## The density of Al2Ga6AsP7 (P3m1) as a function of biaxial strain in the (0001) plane

At which biaxial strain in the (0001) plane does the density of Al2Ga6AsP7 (P3m1) come to 3.83 g/cm³, within 0.01 g/cm³? I answered this with PBEsol calculations in VASP. Runs can be done at 0, +0.75, +1.5 and +2.25 % and at no other setting.

At 0 %, the first run gave 3.87 g/cm³. The current value is too high. Stretching a crystal usually lowers its density, so I chose +1.5 % as the next setting. It gave 3.78 g/cm³. A linear estimate from the last two runs points to about +0.67 %. I used +0.75 %, the closest available setting, and it gave 3.83 g/cm³. The value of 3.83 g/cm³ at +0.75 % is close enough to 3.83 g/cm³. In total I needed three runs.